Using PBEsol in VASP, runs at several settings of strain along [001] under uniaxial stress are made until the transverse strain of Pb3Te2S (I4/mmm) lies within 0.02 % of 0.07 %. Results can be obtained for -2.4, -1.2, +1.2 and +2.4 %, and for no other settings.

Starting at -2.4 %, the result is 0.16 %. Here the value is too high. It is known that a crystal that is stretched in one direction usually shrinks across it, so +1.2 % is chosen next. The run gives -0.08 %.

A straight line through the last two runs reaches the target at about -1.1 %. The nearest available setting is -1.2 %, which gives 0.08 %. Here the result meets the target of 0.07 % within the tolerance, and the search is finished.